Determining the thickness of a film with (10-10) faces that yields a target ionisation energy in InAs (wurtzite)

This section seeks the thickness of a film with (10-10) faces for which InAs (wurtzite) attains an ionisation energy of 4.928 eV, allowing a deviation of 0.010 eV. The ionisation energy is calculated with PBEsol using GPAW. Runs were possible at 3.7, 7.4, 11.2 and 14.9 Å only, and the discussion below is confined to these settings.

The first calculation, at 11.2 Å, gives 4.878 eV. Because the value is too low and one run does not show which way to move, a second setting, 14.9 Å, is tried. The result there is 4.855 eV.

The value moved away from the target, so the next calculation is made on the opposite side, at 3.7 Å. It gives 5.075 eV. The target therefore lies between the results at 3.7 Å and 11.2 Å, so the next calculation is made at 7.4 Å, between these two settings. It gives 4.923 eV. As this value is within the tolerance of the target, the search is concluded, having required four runs in total.